# Adjusting biaxial strain in the (001) plane to reach a chosen in-plane stress in Al4CoNi3 (P4/mmm)

Goal: an in-plane stress of 1.905 GPa (tolerance 0.300 GPa) for Al4CoNi3 (P4/mmm), by adjusting the biaxial strain in the (001) plane. Method: PBEsol in VASP. I can only run calculations at the following settings: -1.5, -0.75, +0.75 and +1.5 %.

At −0.75 %, the first result was −1.132 GPa.

At this point the result is too low. I know that more stretching needs more tensile stress, so the next setting to try is +0.75 %. It gave 1.352 GPa.

The direction was right, the step too small. At +1.5 % I obtained 2.725 GPa.

I found no setting that gives 1.905 GPa within the tolerance. The settings +0.75 % and +1.5 % are adjacent, and their results lie on either side of the target without reaching it. Of the two, +0.75 % comes closest with 1.352 GPa. Interpolating linearly, the target would be reached at about +1.05 %.

The table below lists all runs described above in the order in which I made them.

| strain (%) | in-plane stress (GPa) |
|---|---|
| −0.75 | −1.132 |
| 0.75 | 1.352 |
| 1.5 | 2.725 |